Search over biaxial strain in the (001) plane for a prescribed in-plane stress of CdTe (zinc blende)

At which biaxial strain in the (001) plane does CdTe (zinc blende) attain an in-plane stress of -0.5 GPa, within a tolerance of 0.1 GPa? Calculations with r2SCAN in GPAW are used to answer this. Runs can be carried out at -2.4, -1.2, +1.2 and +2.4 % only.

The first run, at -2.4 %, gives -1.0 GPa. With the value too low, the relation that more stretching needs more tensile stress determines the side on which to continue. The run at -1.2 % returns -0.5 GPa. As this lies within the tolerance, the search terminates here.